Choosing the biaxial strain in the (001) plane that gives Sn (I4_1/amd) a target density

The density of Sn (I4_1/amd) is to be brought to 6.89 g/cm³, within 0.03 g/cm³, by choosing the biaxial strain in the (001) plane. Calculations use PBE in GPAW 26.7.0. Only the settings -3, -1.5, 0, +1.5 and +3 % are available for calculation.

Run 1 is at 0 % and gives 7.00 g/cm³. The last result was too high. The relevant physical fact is that stretching a crystal usually lowers its density. Accordingly, +3 % was chosen next. This run gave 6.72 g/cm³.

A straight line through the last two runs reaches the target at about +1.2 %. The nearest available setting is +1.5 %, which gives 6.87 g/cm³. This is within the tolerance. The search is complete.